### Which biaxial strain in the (001) plane gives LaCeZn4 (Imm2) the volume per atom we want

At what biaxial strain in the (001) plane does the volume per atom of LaCeZn4 (Imm2) come to 20.551 Å³ (within 0.010 Å³)? To find out, we ran PBEsol calculations in the unnamed code. The available settings are -1.5, -0.75, 0, +0.75 and +1.5 %, and no others can be run.

The first result, at 0 %, is 20.475 Å³. So far the result is too low. The physics helps here: stretching a crystal usually gives it more volume. Following that, we go to +1.5 %, which gives 20.617 Å³.

Drawing a straight line through the last two results puts the target near +0.80 %. We run the closest setting, +0.75 %, and get 20.549 Å³. That lands within the tolerance, so we are done after three runs.